Runs with PBE in the unnamed code are used to locate the pressure at which the band gap of MgO (rock salt) equals 4.47 eV, within 0.02 eV. Available settings for the runs: -1, 0, 3, 7, 15, 30, 50, 75 and 100 GPa. No other values can be run.

Initial setting 30 GPa. Result: 5.98 eV.

Above target. To find the direction, a second run at 100 GPa: 8.33 eV.

Straight-line estimate: -15.0 GPa. Next run at the nearest available setting, -1 GPa. Result 4.40 eV.

The last two runs, joined by a straight line, put the target near 0.8 GPa. At 0 GPa, the nearest setting, the result is 4.46 eV.

That meets the target 4.47 eV within tolerance. Search stopped after four runs.

All runs described above are listed below in the order they were made.

| pressure (GPa) | band gap (eV) |
|---|---|
| 30 | 5.98 |
| 100 | 8.33 |
| -1 | 4.40 |
| 0 | 4.46 |